The search covers 10 crystals of space group Cc, and ends when a candidate with a band gap of 2.068 eV, within 0.100 eV, is found. Each SCAN calculation is done in GPAW 26.7.0. The geometries come from an earlier relaxation with r2SCAN. For each candidate, the mean atomic mass is known in advance:

| candidate | mean atomic mass (u) |
|---|---|
| AlInS3 | 47.6 |
| GaInS3 | 56.1 |
| TiSiN2O | 24.0 |
| AlAgSeS | 61.5 |
| ZrSiN2O | 32.7 |
| SiGeN2O | 28.9 |
| SrCaInPd2 | 91.1 |
| AlAuSeS | 83.7 |
| Si3Ge4Sn | 61.7 |
| AlCuSeS | 50.4 |

Candidates are picked using a trend seen in earlier results for crystals of space group Cc, where a higher mean atomic mass mostly goes with a smaller band gap. The search starts with SrCaInPd2, which gives 0.000 eV. Since this lies below the target, the next candidate is GaInS3, with a lower mean atomic mass of 56.1 u. It gives 1.742 eV. Drawing a straight line through the two latest results gives a mean atomic mass of about 49.6 u. AlCuSeS, with 50.4 u, is the nearest of those remaining and gives 1.843 eV. A straight line through the last two results puts the target at a mean atomic mass of about 37.7 u. Of the candidates left, ZrSiN2O comes nearest (32.7 u), and it gives 3.808 eV. The last two results, joined by a straight line, reach the target at a mean atomic mass of approximately 48.4 u. The next candidate is therefore AlInS3 (47.6 u), giving 2.118 eV. With this result the crystal sought has been found, and the search ends.